## Finding the pressure that gives Ta5NbC6 (P-6) a chosen density

The question is which pressure brings the density of Ta5NbC6 (P-6) to 12.46 g/cm³ within 0.01 g/cm³. It is answered by runs with PBE in CP2K. Runs are possible only at 0, 1.5, 3 and 6 GPa.

A first calculation at 3 GPa yields 12.31 g/cm³. So far the value is too low. It is known that pressure raises the density. This points to 6 GPa as the next setting. The result is 12.45 g/cm³. This meets the target of 12.46 g/cm³. The search took two runs.